For NbV2C3 (P-3m1), the formation energy depends on the share of C replaced by B. Runs with PBE in VASP find the share of C replaced by B that gives -0.4774 eV/atom, within 0.0060 eV/atom. Runs are possible only at 0, 33.3, 66.7 and 100 %.

At 66.7 %, the first run gives -0.4639 eV/atom. The value so far is too high. A second run follows at 100 %, to see which way to go. Result: -0.4614 eV/atom. The step made things worse. At 33.3 %, on the other side, the run gives -0.4658 eV/atom. The last step went the right way, but not far enough. The next run is at 0 %. It gives -0.4952 eV/atom. The target -0.4774 eV/atom falls between two neighbouring settings, 0 % and 33.3 %. Neither result is within the tolerance. The search stops here. The nearest result comes from 33.3 % and is -0.4658 eV/atom. Interpolating linearly, the target would be reached at about 20 %.